The question is which of 14 crystals of space group I-4m2 that contain nitrogen has a maximum zone-centre phonon frequency without LO shift of 409.1 cm⁻¹, to within 20.0 cm⁻¹. To answer it, we calculate the maximum zone-centre phonon frequency without LO shift candidate by candidate, using PET-MAD-S 1.6 in UPET 0.3.1.

The table below lists the mean atomic mass of each candidate, which we already know.

| candidate | mean atomic mass (u) |
|---|---|
| CaMgNCl | 28.46 |
| AlGa2Sb2N | 70.66 |
| ZrSeSN2 | 46.05 |
| YGa2InN4 | 49.90 |
| TiSeSN2 | 37.38 |
| Ga2InSb2N | 85.30 |
| Y2AlInN4 | 46.96 |
| YSc2AlN4 | 32.73 |
| Al2GaN3 | 27.62 |
| YAl2InN4 | 39.21 |
| Nb4CN2 | 58.81 |
| HfSeSN2 | 63.51 |
| ZrBN2Cl | 33.10 |
| ZrTiNb2N4 | 47.62 |

For crystals of space group I-4m2 that contain nitrogen, a higher mean atomic mass mostly goes with a lower maximum zone-centre phonon frequency without LO shift, as earlier results show. That helps us decide which candidate to try.

We start with YAl2InN4. Its maximum zone-centre phonon frequency without LO shift comes out as 661.1 cm⁻¹. That is too high, so next we try a crystal with a higher mean atomic mass: YGa2InN4, whose mean atomic mass is 49.90 u. It gives 642.4 cm⁻¹. Too high. So we look for a higher mean atomic mass and choose HfSeSN2, at 63.51 u. Its result is 678.4 cm⁻¹. Here the rule of thumb fails, since HfSeSN2 gives a value further from the target. The mean atomic mass is not all that matters, so we keep searching. We are above the target, which points to a higher mean atomic mass. The next candidate is Ga2InSb2N, with a mean atomic mass of 85.30 u, and it gives 391.4 cm⁻¹. That is the crystal we wanted. The search ends here.